Which of 9 crystals that contain hafnium has a band gap of 2.7 eV, within 0.1 eV? The band gap is calculated one candidate at a time with PBE in GPAW. Structures were taken from an earlier relaxation with r2SCAN.

Known values of the mean atomic mass for all candidates:

| candidate | mean atomic mass (u) |
|---|---|
| HfZnO3 (R3c) | 58.37 |
| HfMo2CN2 (P3m1) | 68.40 |
| ZrHf2TiO8 (Pmmm) | 52.01 |
| ZrHfTiPb3O9 (P3m1) | 72.21 |
| Hf2SnO6 (P-3m1) | 63.52 |
| Zr3HfO8 (Pmm2) | 48.35 |
| Hf3TiAl2C2 (P3m1) | 82.67 |
| Hf3C2N (C2/m) | 95.58 |
| Zr3HfS8 (C222) | 59.05 |

For crystals that contain hafnium, a higher mean atomic mass mostly goes with a smaller band gap. The choice of candidate follows this.

1. The first candidate is Hf3TiAl2C2. Its band gap comes out at 0.0 eV.
2. This is too low. A crystal with a lower mean atomic mass is next: HfZnO3, with 58.37 u. It gives 3.6 eV.
3. Drawing a straight line through the last two results gives a mean atomic mass near 64.44 u. Next is Hf2SnO6, with 63.52 u. It gives 2.7 eV.

This meets the target of 2.7 eV. The search ends here.